**Searching crystals of four elements for a target maximum zone-centre phonon frequency without LO shift**

Here 15 crystals of four elements are searched for a maximum zone-centre phonon frequency without LO shift of 538 cm⁻¹, within 30 cm⁻¹, with one candidate at a time calculated by MACE-MPA-0 in MACE. The following table gives the known mean atomic mass of each candidate.

| candidate | structure | mean atomic mass (u) |
|---|---|---|
| TiNbNO3 | P2_1 | 33.80 |
| KLaZr2O6 | Amm2 | 45.64 |
| InTl2AgCl6 | P-3m1 | 84.41 |
| HfTi2IrSi4 | Pm | 72.35 |
| KLaC2O6 | C2/m | 29.80 |
| Mg2HfSiO6 | Cc | 35.12 |
| ZrHf2TiN4 | C2/m | 69.01 |
| Zn5CdTeS5 | P3m1 | 60.60 |
| Sc2RuBiO6 | R3 | 49.60 |
| ZrHfPb2O6 | I4mm | 78.01 |
| Hf2TiTaSi4 | Pmm2 | 87.27 |
| ZrSiSn2O8 | Cmm2 | 40.39 |
| Al3NiCuRu | P3m1 | 50.71 |
| GePb2Se2S | Immm | 112.84 |
| Mn2InCuTe4 | I-42m | 99.83 |

Since earlier results for crystals of four elements show a higher mean atomic mass mostly going with a lower maximum zone-centre phonon frequency without LO shift, the candidates are chosen accordingly.

The search starts with HfTi2IrSi4, which gives 354 cm⁻¹. The value falls short, so the choice falls on a lower mean atomic mass: Zn5CdTeS5 (60.60 u) yields 314 cm⁻¹. Here the rule of thumb fails: Zn5CdTeS5 moved the result away from the target, and the mean atomic mass is clearly not all that counts. The search proceeds. With the result below the target, KLaZr2O6 is chosen for its lower mean atomic mass of 45.64 u. It gives 753 cm⁻¹. Taking a straight line through the last two results, a mean atomic mass of about 52.97 u should meet the target. This makes Al3NiCuRu, at 50.71 u, the next choice, and it gives 334 cm⁻¹. On a straight line through the two latest results, the target lies near a mean atomic mass of 48.24 u. Among the remaining candidates, Sc2RuBiO6 (49.60 u) is closest and yields 547 cm⁻¹. Since this is within the tolerance of the target value, this crystal is the one that was looked for, found after five runs.